In this example we wanted to know at which biaxial strain in the (0001) plane the mean nearest-neighbour distance of Zr5Sn3Se (P6_3/mcm) reached 2.8265 Å, within 0.0020 Å. We answered this with PBEsol calculations in VASP. We could only run calculations at -1.6, -0.8, 0, +0.8 and +1.6 %, so we limited the search to these settings.

The first run, at 0 %, gave 2.8355 Å.

At this point the value was too high. We knew that stretching a crystal usually moves its atoms apart, so we chose −0.8 % as the next setting, on the side that this pointed to. It gave 2.8263 Å. That was close enough, and the search ended here.